At which biaxial strain in the (001) plane does the mean nearest-neighbour distance of Ba2TiSnO6 (P4/mmm) come to 2.1744 Å within 0.0020 Å? This was determined from a series of SevenNet-l3i5 calculations performed with SevenNet. Runs are available at -3, -2, -1 and 0 % and at no other settings.

A calculation at 0 % gives a value of 2.1983 Å.

The value obtained so far is too high. Since stretching a crystal usually moves its atoms apart, the next run was made at -1 %, which gives 2.1871 Å.

A straight line through the last two runs reaches the target at about -2.1 %. The nearest available setting is -2 %, which gives 2.1733 Å.

This lies within the tolerance, and the search ends here.